## Search over share of P replaced by Sb for a chosen gap between filled and empty levels in Zn2PN3 (Cmc2_1)

At which share of P replaced by Sb does the gap between filled and empty levels of Zn2PN3 (Cmc2_1) come to 3.204 eV, within 0.050 eV? Calculations with HSE06 in the unnamed plane-wave code are used to answer this. Calculations are available only at the following settings: 0, 8.33, 12.5 and 25 %.

The first run, at 8.33 %, gives 3.716 eV. Too high so far. To find out which way to move, a second run is made at 12.5 %, and it yields 3.594 eV. The last two runs, joined by a straight line, point to about 25.8 %. The nearest setting that can be used is 25 %, giving 3.232 eV. The result agrees with the target of 3.204 eV within the tolerance, so the search stops here.